I looked for the biaxial strain in the (001) plane at which SiO2 (rutile) has a density of 4.39 g/cm³, allowing 0.02 g/cm³ either way, using BKS in LAMMPS. As it stands, we can compute results at -3.6, -2.4, -1.2 and 0 % and at no other settings.

The first run, at 0 %, gave 4.36 g/cm³.

With the result too low, I relied on the fact that stretching a crystal usually lowers its density. That points towards −1.2 %, which gave 4.44 g/cm³.

The search ends without a suitable setting. Between the neighbouring settings −1.2 % and 0 %, the results enclose 4.39 g/cm³, yet both fall outside the tolerance. The nearest is 0 %, at 4.36 g/cm³, and linear interpolation places the target at roughly −0.4 %.